### The biaxial strain in the (001) plane at which Cu6Sn5 (C2/c) reaches a chosen volume per atom

The task was to determine the biaxial strain in the (001) plane that brings the volume per atom of Cu6Sn5 (C2/c) to 16.51 Å³ within 0.05 Å³. I used LDA in the unnamed plane-wave code for this. Please keep in mind that the runs are restricted to -3, -1.5, 0, +1.5 and +3 %.

I began at 0 %, which gave 16.81 Å³. It is known that stretching a crystal usually gives it more volume. As the value was too high, the next run used -1.5 %, and the result was 16.54 Å³. With this result the target is met within the tolerance, after two runs.